Which of 13 crystals that contain nickel has a density of 8.3 g/cm³, within 0.2 g/cm³? The density is calculated with PET-OMat-S in UPET, one candidate at a time.

The candidates are listed below together with their mean atomic mass, which is known beforehand.

| candidate | structure | mean atomic mass (u) |
|---|---|---|
| TiNiMo2Ge8 | Pm | 73 |
| TiAlCoNi | P4mm | 48 |
| NiPdSiGe | P2_1/m | 66 |
| MnFeNi3Pt3 | P-4m2 | 109 |
| Co3Ni2 | P-3m1 | 59 |
| In2Ni3Cu3Sb2 | Pmm2 | 84 |
| Al2NiS4 | C2/m | 34 |
| Zn2Ni3O5 | R-3m | 39 |
| Ni3Ag3Sn2 | P-4m2 | 92 |
| CrNiGe | P6_3/mmc | 61 |
| Mn3Cd2Ni3C2 | P4mm | 59 |
| CoNi4Si10 | I4/mmm | 38 |
| NiBiP | Pca2_1 | 100 |

Previous results for crystals that contain nickel reveal that the mean atomic mass and the density tend to rise together, those with a higher mean atomic mass mostly having a higher density. This helps to narrow the search. The first candidate is CrNiGe, whose density comes out as 7.9 g/cm³. The result falls short of the target, and the search turns to a higher mean atomic mass. The choice is NiPdSiGe, at 66 u, which yields 7.6 g/cm³. The result for NiPdSiGe moved away from the target, against the rule of thumb, so the mean atomic mass is evidently not all that counts. The search continues. Since the value is too low, the next candidate should have a higher mean atomic mass. TiNiMo2Ge8, with 73 u, gives 7.5 g/cm³. With TiNiMo2Ge8, the value moved in the wrong direction, a reminder that the mean atomic mass is only a rough guide. The search proceeds. Since the value is too low, the next candidate should have a higher mean atomic mass. In2Ni3Cu3Sb2, with 84 u, gives 8.4 g/cm³. The result identifies this crystal as the one sought, which concludes the search.